**Maximum zone-centre phonon frequency without LO shift screening across crystals of space group R3m**

This section searches 9 crystals of space group R3m for one with a maximum zone-centre phonon frequency without LO shift of 343.5 cm⁻¹ to within 10.0 cm⁻¹, calculating the maximum zone-centre phonon frequency without LO shift of each candidate in turn with GFN1-xTB in tblite 0.8.0. The candidates and their volume per atom, taken from earlier calculations:

\begin{tabular}{lr}
\hline
candidate & volume per atom (Å³) \\
\hline
Ga5SbAs4 & 25.072 \\
Al5As4P & 21.581 \\
Ga4SbAsP4 & 23.650 \\
B2AsN & 9.725 \\
Ga2In5As6P & 26.101 \\
SiGe6Sn3 & 26.437 \\
Ga4SbAsP2 & 24.360 \\
Al2Ga2BP5 & 19.992 \\
Al7As5P2 & 21.544 \\
\hline
\end{tabular}

For crystals of space group R3m, earlier results indicate that the maximum zone-centre phonon frequency without LO shift is mostly lower when the volume per atom is larger. This is used to select candidates.

1. The first candidate is Al7As5P2. Its maximum zone-centre phonon frequency without LO shift comes out as 428.6 cm⁻¹.
2. Since the result exceeds the target, the search turns to Ga4SbAsP4, whose volume per atom is larger, at 23.650 Å³. Its result is 339.6 cm⁻¹.

This is within the tolerance of the target, so this crystal is the one sought.